Adjustment of pressure to reach a target density of states near the Fermi level in CaTaFePbO6 (F-43m)

The aim is to determine at which pressure the density of states near the Fermi level of CaTaFePbO6 (F-43m) reaches 0.592 states/eV per atom, within 0.004 states/eV per atom. This is addressed with calculations at the LAK level in VASP. The crystal structures had been relaxed with PBE beforehand. Calculations are available only at 0, 3, 6, 9 and 12 GPa.

Starting at 12 GPa, the calculation gives 0.513 states/eV per atom.

A value that is too low at the very edge of the range leaves only one direction open. Accordingly, 9 GPa is tried next, with a result of 0.534 states/eV per atom.

A straight line through the two most recent results suggests the target near 0.7 GPa. The closest available setting is at 0 GPa, and there the value is 0.604 states/eV per atom.

With the target enclosed by the runs at 0 GPa and 9 GPa, the next calculation is placed between them, at 6 GPa. It yields 0.560 states/eV per atom.

A linear estimate from the last two runs places the target at about 1.6 GPa. The run is made at 3 GPa, the nearest available setting, and gives 0.585 states/eV per atom.

The target of 0.592 states/eV per atom lies between the results for 0 GPa and 3 GPa, which are neighbouring settings, but neither result is within the tolerance. The closer of the two is 3 GPa, with 0.585 states/eV per atom. Linear interpolation between the two results reaches the target at about 1.9 GPa.